The aim is to find the pressure that gives NaLi2F3 (Immm) a volume per atom of 9.406 Å³, to within 0.040 Å³. We run calculations with PBEsol in the unnamed plane-wave code to find it. Only the following settings are possible for the runs: 0, 1.5, 3, 4.5 and 6 GPa.

The first result, at 0 GPa, is 9.617 Å³. The result was too high, so the setting had to change. From physics, pressure lowers the volume per atom. This points to 1.5 GPa, which gave 9.392 Å³. That is close enough to the target of 9.406 Å³. The search stops here. Between the runs, interpolation gives about 1.41 GPa for exactly 9.406 Å³.